**Finding the biaxial strain in the (001) plane that gives CdTe (zinc blende) the wanted band gap**

Goal: the biaxial strain in the (001) plane that brings the band gap of CdTe (zinc blende) to 0.553 eV, within 0.005 eV. Each run is a calculation with PBEsol in Quantum ESPRESSO 7.5. The setup allows runs at 0, +0.5, +1 and +1.5 %, with no settings in between or beyond these.

First run: at +1.5 %, the value is 0.520 eV. The value from the first run, taken at an end of the range, was too low. The settings left to try all lie on the same side of it. Of these, +1 % is next, with a result of 0.554 eV. The target of 0.553 eV is now met within the tolerance, so the search ends after two runs. To reach exactly 0.553 eV, the interpolation between runs suggests about +1.015 %.